**Search for a specified density among crystals that contain sulfur**

The objective is to find, among 11 crystals that contain sulfur, a crystal whose density is 5.80 g/cm³ within 0.20 g/cm³. Each candidate is calculated separately with PBE in CP2K.

The table below lists the known mean atomic mass for each candidate.

```
candidate           mean atomic mass (u)
TiRuS4 (Cmmm)                      46.20
CrFeNi4S8 (F-43m)                  42.79
ZrHfSO (P3m1)                      79.44
GeBi2Te2S2 (I-4m2)                115.70
VWCS (R3m)                         69.71
V2S5 (Cmmm)                        37.45
La3SeS2 (Immm)                     93.30
Hg2TeS (P4/mmm)                   140.21
CaS (rock salt)                    36.07
Mg3Zn2S5 (Immm)                    36.40
Au2PbS3 (Cc)                      116.22
```

For crystals that contain sulfur, earlier results indicate that the density is mostly higher where the mean atomic mass is higher. This trend is used to select the next candidate.

The first candidate is GeBi2Te2S2, whose density comes out as 6.62 g/cm³. To lower the result, the next crystal has a lower mean atomic mass: La3SeS2, at 93.30 u. Its calculation gives 5.82 g/cm³. This is the crystal that was sought, and the search ends.